Target for GaAlP2 (P3m1): a density of 3.29 g/cm³, within 0.01 g/cm³. I change the strain along [0001] under uniaxial stress and calculate each setting with PBEsol in VASP. For this, I am restricted to runs at -2, -1, 0, +1 and +2 %.

Run 1 at 0 %: 3.25 g/cm³. The current value is too low, and stretching a crystal usually lowers its density. That points me to −1 %, which came out at 3.27 g/cm³. Drawing a straight line through the last two points puts the target near −2.0 %. At −2 %, the nearest available, the result is 3.29 g/cm³. Close enough to 3.29 g/cm³. Search done.